For In4TeSe2S (Cm), I searched for the biaxial strain in the (001) plane that gives a density of 5.481 g/cm³ within 0.008 g/cm³, using r2SCAN in VASP 6.6.1. The setting can only take the values 0, +0.75, +1.5 and +2.25 %.

At 0 % the result is 5.536 g/cm³.

The last value is too high, and stretching a crystal usually lowers its density. The next setting is therefore +0.75 %, with a result of 5.482 g/cm³.

The target was 5.481 g/cm³, and this result is within the tolerance, which ends the search.